The task is to find, among 15 crystals of three elements, a crystal whose effective hole mass is 1.120 mₑ to within 0.100 mₑ. Each candidate is calculated in turn with PBEsol, using Quantum ESPRESSO. The following table shows the band gap for each candidate, as obtained in earlier calculations.

\begin{tabular}{lr}
\hline
candidate & band gap (eV) \\
\hline
InB5N6 (P31m) & 4.309 \\
MgSnN2 (R-3m) & 1.904 \\
CsCaH3 (cubic perovskite) & 2.882 \\
Ba4S3O (Pm-3m) & 1.460 \\
Nb2PbO6 (R3) & 2.728 \\
CaPbF4 (R-3m) & 4.488 \\
LiCdP (half-Heusler) & 0.615 \\
YTlBr4 (Cmmm) & 2.762 \\
VCoSi (half-Heusler) & 0.540 \\
HfTi3O8 (C2/m) & 1.963 \\
Li7NbO6 (R3) & 3.825 \\
Cs3RbI4 (Im-3m) & 3.514 \\
MgZn4O5 (I-4) & 1.135 \\
Ga3AsP2 (Cc) & 1.322 \\
SrCa2N2 (P-3m1) & 1.654 \\
\hline
\end{tabular}

For crystals of three elements, earlier results suggest that a larger band gap mostly goes with a larger effective hole mass. This trend helps us decide which candidate to try next.

We begin the search with CsCaH3, obtaining an effective hole mass of 0.782 mₑ.

Because the value is below the target, we look for a larger band gap and take Cs3RbI4 (3.514 eV). Its result is 0.996 mₑ.

From the last two results, a linear estimate gives a band gap of roughly 3.880 eV. Among the candidates left, Li7NbO6 is nearest with 3.825 eV. The result is 1.203 mₑ.

With this result the search is over, because this crystal is the one being sought.